The task is to find the share of Hf replaced by Ta that gives HfC (zinc blende) a volume per atom of 15.15 Å³ within 0.10 Å³. Each run is a PET-MAD-S 1.6 calculation in UPET 0.3.1. Runs are restricted to the following settings: 0, 25, 50, 75 and 100 %.

At 25 %, the first calculation gives 15.36 Å³. The result lies above the target, so a second point is needed to find the direction. At 50 % the value is 14.85 Å³. The target of 15.15 Å³ lies between the results for the neighbouring settings 25 % and 50 %, but neither is within the tolerance. The closer one is 25 %, at 15.36 Å³. A straight line between the two results reaches the target at about 35 %.